**The search for a specified maximum zone-centre phonon frequency without LO shift among crystals of space group I-4**

We look among 15 crystals of space group I-4 for one with a maximum zone-centre phonon frequency without LO shift of 309 cm⁻¹, within 20 cm⁻¹. The candidates are calculated one after the other with PBEsol, using the unnamed code. The candidates, with their known mean atomic mass, are listed in the following table.

```
candidate   mean atomic mass (u)
Zn4SiGeO8                     35
TiZnCuAgS4                    52
MnGaInTe4                    107
LiAl2AgTe4                    85
HfSnS4                        71
ZrHfGe2O8                     45
ZnAu2GeTe4                   130
MgCdPb2N4                     76
NaCdAgSiS4                    50
Al5AsN4                       27
Al2CuAgTe4                    92
Mg2SiGeN4                     26
Hg2GeSnAs4                   112
Cd2GeSnAs4                    89
Be2SiSnP4                     36
```

Since earlier results for crystals of space group I-4 show the maximum zone-centre phonon frequency without LO shift mostly to be lower when the mean atomic mass is higher, the candidates are chosen with this in mind.

The search begins with Be2SiSnP4, for which the calculation gives 620 cm⁻¹. The result is above the target. We therefore move to a higher mean atomic mass and take MgCdPb2N4 (76 u), which gives 533 cm⁻¹. Since the value exceeds the target, the next candidate should have a higher mean atomic mass. This is MnGaInTe4, at 107 u, which yields 204 cm⁻¹. Assuming a straight line through the last two results gives an estimated mean atomic mass of 97 u. Of the candidates still open, Al2CuAgTe4, with 92 u, is closest. It gives 317 cm⁻¹. Since this agrees with 309 cm⁻¹, the crystal sought has been found, after four runs.